Which pressure brings the band gap of InB7N8 (Cmm2) to 2.36 eV, within 0.01 eV? Calculations with optB86b-vdW, done in VASP, settle this. The structures used here come from a relaxation with rev-vdW-DF2. That step came first. The available settings are 0, 2, 4 and 8 GPa. No other setting can be run.

The search starts at 0 GPa. The result is 2.45 eV. Run 1 was at an end of the available range. The value was too high. The search continues on the one remaining side. Setting 2 GPa gives 2.40 eV.

The last two runs define a straight line. It meets the target near 3.6 GPa. The closest setting is 4 GPa, which gives 2.38 eV. The step helped, but more is needed. At 8 GPa, the run gives 2.36 eV. The target 2.36 eV is met within the tolerance. The search ends here.